### Tuning the minimum direct gap of K3TaNb2O9 (Amm2) by biaxial strain in the (100) plane

We determine the biaxial strain in the (100) plane at which the minimum direct gap of K3TaNb2O9 (Amm2) reaches 2.99 eV, within 0.04 eV, using PBEsol calculations in VASP 6.6.1. Calculations are available only at 0, +1.5, +3 and +4.5 %.

Starting at +1.5 %, we obtain 2.50 eV. The result lies below the target. To establish the direction, a second run at +3 % is needed, and it gives 2.74 eV. From the last two runs, a linear estimate puts the target at about +4.6 %. The closest available setting is +4.5 %, which gives 2.97 eV. The result meets the target of 2.99 eV within the tolerance, ending the search after three runs.